## Which share of Ni replaced by Co gives NiH (rock salt) the right net spin moment per atom

So, for NiH (rock salt): which share of Ni replaced by Co brings its net spin moment per atom to 0.58 μB, to within 0.03 μB? We'll work it out with r2SCAN, using VASP. The structures themselves were relaxed beforehand with PBEsol. The runs are limited to 25, 50, 75 and 100 %, with nothing in between.

We start at 100 % and get 0.68 μB. Here the first run already used the outermost setting and landed too high. With only one side left to try, we take 75 %, and the result is 0.57 μB. So we're within the tolerance, and that ends the search. Between the runs, exactly 0.58 μB would fall at approximately 77.3 %, by interpolation.